The aim is to identify, among 11 crystals of space group I-4m2, one with a minimum optical phonon frequency of 44.72 cm⁻¹ within 2.00 cm⁻¹, and to this end the candidates are calculated one at a time with Stillinger-Weber in LAMMPS.

The mean nearest-neighbour distance of each candidate, known from earlier calculations, is listed in the following table.

| candidate | mean nearest-neighbour distance (Å) |
|---|---|
| Zn2HgSe2S | 2.450 |
| Cd3SeS2 | 2.548 |
| Zn3SeS2 | 2.371 |
| CdHg4S5 | 2.534 |
| Zn3Hg2Te5 | 2.692 |
| Hg5TeSe2S2 | 2.605 |
| Hg3Te2Se | 2.723 |
| Hg3SeS2 | 2.556 |
| Zn3TeSe2 | 2.501 |
| Cd5Te2S3 | 2.619 |
| ZnCd2SeS2 | 2.464 |

For crystals of space group I-4m2, earlier results indicate that a larger mean nearest-neighbour distance mostly comes with a lower minimum optical phonon frequency. This relation is used to direct the search.

The search opens with Cd3SeS2, for which the minimum optical phonon frequency comes to 95.49 cm⁻¹. The result is too high, so a candidate with a larger mean nearest-neighbour distance is needed, and Hg3Te2Se, at 2.723 Å, gives 45.49 cm⁻¹. This crystal is therefore the one that was sought, and the search ends here.